This search targets a volume per atom of 8.695 Å³ (within 0.020 Å³) for BN (P6_3/mmc), varying the biaxial strain in the (0001) plane. All runs use r2SCAN+rVV10 in VASP 6.6.1. Runs can be performed at -0.75, 0, +0.75 and +1.5 %, but not at any intermediate setting.

Our first run is at 0 % and gives 8.848 Å³.
So far the value is too high. We know that stretching a crystal usually gives it more volume, so the search continues with -0.75 % and obtains 8.702 Å³.
This is within the tolerance, so the search ends here after two runs.